The goal is a density of 6.671 g/cm³ for Ga2Tl2Se3S (P3m1), within 0.010 g/cm³, by adjusting the pressure. The runs below were done with PBE+D3(BJ) in GPAW. Of all the settings one might want, only 0, 0.5, 1 and 1.5 GPa can actually be computed.

I started at 1 GPa, which gives 6.579 g/cm³. So far the result is too low, and because pressure raises the density, the search moves to 1.5 GPa. That run gives 6.667 g/cm³. This result is close enough to 6.671 g/cm³, and the search ends after two runs.